Searching crystals that contain aluminium for a target minimum direct gap

This section searches 12 crystals that contain aluminium for a minimum direct gap of 2.4 eV within 0.1 eV. Each candidate is calculated in turn with LDA in ABINIT. For the structures, we rely on a prior relaxation with PBEsol. We start from the known mean atomic mass of the candidates, listed below.

| candidate | structure | mean atomic mass (u) |
|---|---|---|
| Al2GaAsP2 | P3m1 | 43.4 |
| Sr2AlSbO6 | Fm-3m | 42.0 |
| GaAlP2 | I-42d | 39.7 |
| InAlN2 | I-42d | 42.5 |
| AlBAs2 | P-4m2 | 46.9 |
| Al2GaInN4 | I-4 | 36.8 |
| YAl3N4 | R-3m | 28.2 |
| LiAlO2 | R3m | 16.5 |
| YAl7N8 | Cmmm | 24.4 |
| GaAlSb2 | P-4m2 | 85.1 |
| ScAl4BN6 | P3m1 | 20.6 |
| AlGaCu2O4 | P-3m1 | 36.0 |

Earlier results for crystals that contain aluminium show that those with a higher mean atomic mass mostly have a smaller minimum direct gap. This guides the choice of candidates. We begin with InAlN2, which gives 1.4 eV. This is too low, so we turn to a crystal with a lower mean atomic mass: ScAl4BN6, with 20.6 u, which gives 2.3 eV. The result matches the target within the tolerance, which identifies this crystal as the one sought.